## Finding the pressure that gives SnO2 (rutile) the wanted mean nearest-neighbour distance

The aim of this search is the pressure that brings the mean nearest-neighbour distance of SnO2 (rutile) to 2.0279 Å within 0.0030 Å. All runs use PET-OMat-S in UPET 0.3.1. Runs are possible only at 0, 5, 10 and 15 GPa, so the answer has to come from these settings.

My first calculation was at 0 GPa. The result is 2.0908 Å.

The value so far was too high. Since pressure usually brings the atoms closer together, I moved to 5 GPa, on the side this points to, and obtained 2.0696 Å.

Drawing a straight line through the last two results, I estimate the target at roughly 14.8 GPa. I ran the closest available setting, 15 GPa, and got 2.0266 Å.

This result lies within the tolerance, and I ended the search at this point.

The following table gathers the runs discussed above, listed in the sequence in which I performed them.

| pressure (GPa) | mean nearest-neighbour distance (Å) |
|---|---|
| 0 | 2.0908 |
| 5 | 2.0696 |
| 15 | 2.0266 |